Crystals that contain chlorine: which one has the wanted band gap

This search covers 10 crystals that contain chlorine. The goal is a band gap of 3.93 eV, within 0.20 eV. Each candidate is calculated in turn with WC in Elk. The crystal structures were relaxed with PBEsol before these calculations.

Below is the mean atomic mass of each candidate, known before the search.

\begin{tabular}{lr}
\hline
candidate & mean atomic mass (u) \\
\hline
Na4Cl3F (Pm-3m) & 27.2 \\
LiCl (rock salt) & 21.2 \\
K3BrCl2 (P-3m1) & 44.7 \\
Ba2SbCl (R-3m) & 108.0 \\
Cs2TiCl6 (Fm-3m) & 58.5 \\
RbCl (rock salt) & 60.5 \\
Na2ClF (P4/mmm) & 25.1 \\
CsCl (CsCl type) & 84.2 \\
Ba2PCl (R-3m) & 85.3 \\
CsCl (rock salt) & 84.2 \\
\hline
\end{tabular}

Earlier results for crystals that contain chlorine show a trend. Those with a higher mean atomic mass mostly have a smaller band gap. This trend guides the choice of candidates.

First, Ba2SbCl is calculated. It gives 0.74 eV. The last result is too low. A lower mean atomic mass should help, so Cs2TiCl6 (58.5 u) is calculated. It gives 2.24 eV. The value is too low. The next crystal, Na4Cl3F, has a lower mean atomic mass of 27.2 u. The result is 5.06 eV. A straight line through the last two results puts the target at a mean atomic mass of about 39.7 u. Of the crystals left, K3BrCl2 comes nearest, with 44.7 u. It gives 4.61 eV. The search ends here without a match. Based on the results so far and the rule that guided the search, the wanted crystal should have a mean atomic mass between 44.7 u and 58.5 u. None of the untried candidates falls in that range. The closest result was that of K3BrCl2, at 4.61 eV.